Target formation energy: a search across crystals that contain magnesium

Which of 13 crystals that contain magnesium has a formation energy of -3.2639 eV/atom, within 0.0800 eV/atom? To answer this, I calculated the formation energy of one candidate after another with PBEsol in VASP.

From earlier calculations, I have the following values of mean nearest-neighbour distance for the candidates.

| candidate | structure | mean nearest-neighbour distance (Å) |
|---|---|---|
| MgSc2HfO6 | Imm2 | 2.01 |
| Mg4Cd4Te7Se | P3m1 | 2.74 |
| MgZn2Cd3Te6 | P31m | 2.70 |
| MgZnTeSe | P3m1 | 2.53 |
| Mg3Zn2S5 | I4/mmm | 2.54 |
| MgZnPF | P-6m2 | 2.27 |
| Mg2AuAs | Heusler | 2.87 |
| CaMgZn2Sn2Se8 | C2 | 2.51 |
| RbMgBO3 | P6_3/mmc | 1.75 |
| Mg2ZnCdO4 | P4mm | 2.09 |
| MgZnPI | P3m1 | 2.44 |
| MgCoTe2 | P-4m2 | 2.54 |
| Mg4Ag3AuSb4 | P-43m | 2.78 |

To choose among the candidates, I relied on earlier results for crystals that contain magnesium: in these, the formation energy is mostly higher where the mean nearest-neighbour distance is larger.

1. For the first candidate, MgZnPF, the calculation gives -1.3232 eV/atom.
2. The value is above the target. Moving to a smaller mean nearest-neighbour distance, I calculated MgSc2HfO6, whose mean nearest-neighbour distance is 2.01 Å, and found -3.3116 eV/atom.

The search therefore ends here, with this crystal as the one sought.